The target was a shear modulus of 106.89 GPa, within 2.00 GPa, for ScAl3 (Cu3Au type), to be reached by choosing the pressure. The calculations were done with PBEsol in VASP. No runs were possible at settings other than 0, 5, 10, 15 and 20 GPa.

The search began at 0 GPa, which gave 73.43 GPa. The value from the first run, made at the edge of the available settings, was too low. This left settings on one side only. 10 GPa came next and gave 96.73 GPa. A straight line through the last two runs reached the target at about 14.4 GPa. The nearest available setting was 15 GPa, which gave 106.95 GPa. The result matched the target of 106.89 GPa within the tolerance, and no further runs were made.